The question is which biaxial strain in the (001) plane brings the in-plane stress of SrLi2Nb2O7 (Cmcm) to 1.607 GPa, within 0.300 GPa. Calculations with PBE in Quantum ESPRESSO 7.5 answer it. The set of possible settings is limited to -1.5, -0.75, +0.75 and +1.5 %.

Starting at −1.5 % yields −3.266 GPa. So far the result is too low. Since more stretching needs more tensile stress, the next setting is −0.75 %. It gave −1.620 GPa. A straight line through the last two results points to roughly +0.72 %. The next run uses +0.75 %, the nearest setting. It yields 1.558 GPa. This matches the target within the tolerance. The search ends here.